Calculations with r2SCAN in VASP serve to find the biaxial strain in the (0001) plane that brings the density of Al3Cu4Ag3 (P3m1) to 7.22 g/cm³, to within 0.02 g/cm³. Calculations are available only at 0, +1.5, +3 and +4.5 %, so the answer must be chosen from these settings.

A first calculation at 0 % yields 7.59 g/cm³. It is known that stretching a crystal usually lowers its density. The present value is too high, so the search moves to +1.5 % and obtains 7.46 g/cm³. A linear estimate places the target at about +4.3 %. At +4.5 %, the nearest available setting, the result is 7.23 g/cm³. This meets the target of 7.22 g/cm³ within the tolerance, and no further runs are needed.